Pressure required for a target density in Ca3BiN (Pm-3m)

At which pressure does the density of Ca3BiN (Pm-3m) come to 5.021 g/cm³, within 0.008 g/cm³? Calculations with AM05 in ABINIT 10.8.3 answer this. Calculations can be run only at the following settings: 0, 0.5, 1 and 2 GPa.

Starting at 2 GPa, the calculation gives 5.145 g/cm³. The value so far is too high. Since pressure raises the density, the next run moves to 0.5 GPa, which gives 5.022 g/cm³. This is within the tolerance, so the search ends here after two runs.